This section determines the pressure for which Sr2ZrTiO6 (P4/mmm) attains a volume per atom of 12.891 Å³, to within 0.020 Å³, using PBEsol calculations in VASP. It should be kept in mind that the runs are restricted to the settings 0, 2, 4 and 6 GPa.

The initial run is made at 0 GPa and gives 13.032 Å³. Pressure lowers the volume per atom, as is known from physics. With the current value too high, this fixes the side on which the next setting lies, and 2 GPa was therefore run. Its result was 12.885 Å³. The value now agrees with the target of 12.891 Å³ within the tolerance, and the search is complete after two runs.